Adjusting thickness of a film with (11-20) faces to reach a chosen surface energy in TiSiC2 (P3m1)

Task: set the thickness of a film with (11-20) faces so that the surface energy of TiSiC2 (P3m1) is 2.094 J/m², within 0.006 J/m². Method: PBEsol. Program: GPAW. Runs are possible only at 4.9, 6.5, 8.1 and 9.7 Å.

First run at 9.7 Å. Result: 2.046 J/m². The value from the first run is too low. That run used an extreme setting, so only one direction is left. We take 6.5 Å next. The result is 2.092 J/m². This is close enough. The search stops.